This example asks at which pressure the volume per atom of BaClF (P4/nmm) equals 23.072 Å³, to within 0.040 Å³. We answer it by calculations in VASP with r2SCAN. Calculations are available only at the following settings: 0, 0.5, 1 and 2 GPa.

A first run at 2 GPa yields 22.446 Å³. The value so far is too low. Since pressure lowers the volume per atom, the next setting should lie on the side this indicates, so we try 0.5 GPa. It gives 23.090 Å³. With this, the target of 23.072 Å³ is met within the tolerance, and the search is complete.